We're looking among 10 crystals that contain magnesium for one with a band gap of 2.487 eV, give or take 0.100 eV. Each candidate is calculated with PBEsol in FLEUR, one after the other. The structures weren't relaxed again. They had been relaxed with r2SCAN before. The mean atomic mass of every candidate is known in advance, so here it is.

```
candidate  structure  mean atomic mass (u)
SrMg2P2        P-3m1                  39.6
MgBe2N2        P-3m1                  14.1
Li2MgSnS4         Pc                  35.6
BaMg2N2        P-3m1                  42.8
MgZn3O4         Amm2                  35.6
MgRh       CsCl type                  63.6
MgTe        wurtzite                  76.0
MgCdS2         P-4m2                  50.2
YMgAu          P-62m                 103.4
Mg3Zn2O5        Immm                  28.4
```

Earlier results for crystals that contain magnesium show that those with a higher mean atomic mass mostly have a smaller band gap. That gives us a way to choose the next candidate. For the first run we take MgCdS2 and get 1.969 eV. Since that's too low, we look for a lower mean atomic mass. For BaMg2N2 the mean atomic mass is 42.8 u, and the result is 0.960 eV. The rule of thumb doesn't hold for BaMg2N2: the result got further from the target, so other things matter besides the mean atomic mass. We're under the target, so the next candidate should have a lower mean atomic mass. MgBe2N2 has 14.1 u, and it comes out at 4.024 eV. A linear estimate from the last two results points to a mean atomic mass of roughly 28.5 u. So we take Mg3Zn2O5, whose mean atomic mass is 28.4 u, and get 2.643 eV. We're over the target, so the next candidate should have a higher mean atomic mass. Li2MgSnS4 has 35.6 u, and it comes out at 2.494 eV. That is within the tolerance, so this crystal is the one we were looking for, found after five runs.